A search of films that contain bromine for a chosen electron affinity

The aim is to identify, among 9 films that contain bromine, a crystal with an electron affinity of 2.21 eV within 0.10 eV, calculating the electron affinity of one candidate after another with r2SCAN in VASP.

Values of the mean nearest-neighbour distance from earlier calculations are available for all candidates and are shown below.

| candidate | crystal structure | film | mean nearest-neighbour distance (Å) |
|---|---|---|---|
| RbKIBr(110) | P4/mmm | 13.8 Å | 3.463 |
| Na3BrCl2(110) | I4/mmm | 11.4 Å | 2.788 |
| CaBrCl(110) | P2/m | 10.6 Å | 2.753 |
| CsCaBr3(10-10) | P6_3/mmc | 6.7 Å | 3.038 |
| K2PtBr6(111) | Fm-3m | 11.5 Å | 2.713 |
| CsAuBr3(100) | I4/mmm | 7.6 Å | 2.719 |
| CsCdBr3(10-10) | P6_3/mmc | 6.6 Å | 2.958 |
| K5Br2Cl3(100) | C2/m | 19.9 Å | 3.110 |
| Cs2PtBr6(110) | Fm-3m | 15.6 Å | 2.771 |

Earlier results for films that contain bromine show that those with a larger mean nearest-neighbour distance mostly have a smaller electron affinity, and this guides the choice of candidates.

Starting with Cs2PtBr6(110), the calculation gives 5.08 eV. That is too high, so a crystal with a larger mean nearest-neighbour distance is chosen next: K5Br2Cl3(100), whose mean nearest-neighbour distance is 3.110 Å. It gives 2.14 eV. With this the result falls inside the tolerance, which identifies the crystal that was looked for.